This section looks for the biaxial strain in the (100) plane at which the density of BaSrTi2O6 (Pm) comes to 5.323 g/cm³ (to within 0.005 g/cm³). The calculations use MACE-MPA-0 in MACE. Runs are possible at 0, +0.8, +1.6 and +2.4 % and at no other settings.

The search starts at +2.4 %. The result there is 5.270 g/cm³.
The value so far is too low. Since stretching a crystal usually lowers its density, the next setting to try is +1.6 %, which gives 5.322 g/cm³.
Since this is close enough to 5.323 g/cm³, the search ends at this point.